# Biaxial strain in the (100) plane and the mean nearest-neighbour distance of TiMnO4 (Cmmm)

The question addressed here is at which biaxial strain in the (100) plane the mean nearest-neighbour distance of TiMnO4 (Cmmm) comes to 1.8817 Å within 0.0007 Å. Calculations with LDA in VASP provide the answer. Calculations are available only at the settings 0, +0.8, +1.6 and +2.4 %.

At 0 %, the initial run gives 1.8760 Å. Physical reasoning fixes the next step. The present value is too low, and stretching a crystal usually moves its atoms apart, so the search continues with +1.6 %, giving 1.8856 Å. A straight line through the last two runs reaches the target at about +0.95 %. The nearest available setting is +0.8 %, which gives 1.8816 Å. This satisfies the tolerance, which concludes the search.

The runs are summarized below in the sequence in which they were made.

```
strain (%)  mean nearest-neighbour distance (Å)
0                                        1.8760
1.6                                      1.8856
0.8                                      1.8816
```